Finding the biaxial strain in the (001) plane for a target volume per atom in TiSi2C3 (I-4m2)

At which biaxial strain in the (001) plane does the volume per atom of TiSi2C3 (I-4m2) reach 11.401 Å³, within 0.030 Å³? We answer this with r2SCAN calculations in the unnamed plane-wave code. Only the settings -2, -1, 0, +1 and +2 % are available for runs.

At 0 %, the calculation gives 11.259 Å³. The value so far is too low. Since stretching a crystal usually gives it more volume, the next setting is +2 %, which gives 11.523 Å³.

From a linear estimate the target lies at about +1.1 %. Running at the nearest setting, +1 %, yields 11.393 Å³. The result lies within the tolerance, and the search ends after three runs.